We looked for the thickness of a film with (11-20) faces at which the mean nearest-neighbour distance of ZnCdO2 (P3m1) comes to 1.986 Å, allowing a tolerance of 0.001 Å. Each run used PBEsol in VASP 6.6.1. Bear in mind that we can only look at 5.1, 6.8, 8.4 and 10.1 Å, since those are the settings for which runs can be done here.

A first calculation at 6.8 Å yields 1.968 Å. Too low so far, and one point is not enough to choose a direction. The second run, at 10.1 Å, gives 1.987 Å. That meets the target within the tolerance, which ends the search after two runs.